AlGa2InP4 (Pm): volume per atom against strain along [001] under uniaxial stress

Which strain along [001] under uniaxial stress brings the volume per atom of AlGa2InP4 (Pm) to 22.156 Å³? We accept results within 0.020 Å³. Each run is done with MACE at the MACE-MPA-0 level. Runs can be done at -2, -1, 0, +1 and +2 % and nowhere else. Any answer has to come from one of these settings.

Starting point: 0 %. This gives 22.310 Å³. The last result is too high. The relevant physics is that stretching a crystal usually gives it more volume. -2 % lies on the side this suggests. Its result is 22.114 Å³.

The runs at -2 % and 0 % lie on either side of the target. A run at -1 %, between them, gives 22.212 Å³. -2 % and -1 % are neighbours among the available settings. Their results bracket the target of 22.156 Å³. Neither result is close enough. The better of the two is -2 %, which gives 22.114 Å³. On a straight line between them, the target would sit at about -1.6 %.